At which thickness of a film with (100) faces does the surface energy of Si3GeC2 (I-4m2) reach 1.189 J/m², within 0.020 J/m²? This is answered by calculations with PBEsol in VASP 6.6.1. Runs can be carried out at 4.9, 6.5, 8.1 and 9.8 Å, and at no other setting.

The search starts at 6.5 Å. The result there is 1.385 J/m². The value is above the target. Since a single point gives no direction, a second run follows at 4.9 Å. It gives 1.558 J/m². The last step went the wrong way. The next run is therefore on the other side, at 9.8 Å, and gives 1.180 J/m². The target is reached within the tolerance after three runs, and the search ends here.